We search for the pressure that brings the band gap of ZrTiO4 (P2_1/m) to 2.92 eV ± 0.01 eV. All runs use PBE in CP2K. The available settings are 0, 2.5, 5 and 10 GPa. No other settings can be run.

We start at 0 GPa. The result is 2.80 eV. The first run used a setting at one end of the range. Its result was too low. Only settings on one side remain, so the next run uses 2.5 GPa. It gives 2.83 eV. Drawing a straight line through the last two results gives about 10.0 GPa. At 10 GPa, the nearest setting, the result is 2.93 eV. The target is met within the tolerance, and the search is complete.